**Screening crystals that contain cadmium by lattice thermal conductivity at 300 K**

This search asks which of 13 crystals that contain cadmium has a lattice thermal conductivity at 300 K of 10.81 W/(m K), within 0.60 W/(m K). We calculate the lattice thermal conductivity at 300 K with PET-OMAD-S in UPET 0.3.1, one candidate at a time.

The following table gives the known mean atomic mass for all candidates.

```
candidate      structure  mean atomic mass (u)
Cd2HgSe3            P3m1                   110
MgCd2S3             Imm2                    58
MgCd2O3             P3m1                    50
Cd4Se3S            P-43m                    90
CdTe         zinc blende                   120
Cd3HgSe4            P3m1                   107
ZnCdO2              P3m1                    52
CdHgS2              P3m1                    94
CdSe         zinc blende                    96
Zn3CdS4            P-43m                    55
Mg2BeCd2Te5          R3m                    92
GaCd2AgSe4         I-42m                    90
CdZnS2             P-4m2                    60
```

This trend holds for crystals that contain cadmium in earlier results: as the mean atomic mass gets higher, the lattice thermal conductivity at 300 K mostly gets lower. It guides which candidate comes next. MgCd2S3 comes first and gives a lattice thermal conductivity at 300 K of 8.85 W/(m K). Since the value is too low, we move to a lower mean atomic mass and calculate MgCd2O3 (50 u), which yields 11.05 W/(m K). This is the crystal the search looks for, so the search stops.